# Determination of the strain along [0001] under uniaxial stress at which InAlN2 (P3m1) attains a specified band gap

The band gap of InAlN2 (P3m1) is to be brought to 0.942 eV, within 0.010 eV, by adjusting the strain along [0001] under uniaxial stress. Each run is a WC calculation in Quantum ESPRESSO 7.5. Calculations are available at the following settings only: -1, 0, +1 and +2 %.

A first run at 0 % gives 0.866 eV.

With the value too low and only one run available, the direction is unknown, and a second run at -1 % returns 0.941 eV.

That result lies within the tolerance, and the search is complete.